This search runs through 10 crystals of the CsCl type that contain gold one at a time, calculating the maximum zone-centre phonon frequency without LO shift with PET-OMat-S in UPET, until one gives 46 cm⁻¹ within 8 cm⁻¹.

The table lists the volume per atom of every candidate, taken from earlier calculations.

\begin{tabular}{lr}
\hline
candidate & volume per atom (Å³) \\
\hline
CsAu & 41.837 \\
ZnAu & 16.165 \\
LiAu & 15.246 \\
MnAu & 16.566 \\
BeAu & 12.986 \\
TiAu & 17.475 \\
CdAu & 19.500 \\
RbAu & 36.953 \\
MgAu & 18.043 \\
YAu & 23.399 \\
\hline
\end{tabular}

Previous results on crystals of the CsCl type that contain gold indicate that the maximum zone-centre phonon frequency without LO shift is mostly lower when the volume per atom is larger. This trend directs the search.

The calculation for RbAu comes first and yields 60 cm⁻¹.

Too high. A crystal with a larger volume per atom is chosen, CsAu (41.837 Å³), and gives 48 cm⁻¹.

This matches 46 cm⁻¹ within the tolerance. The search ends here.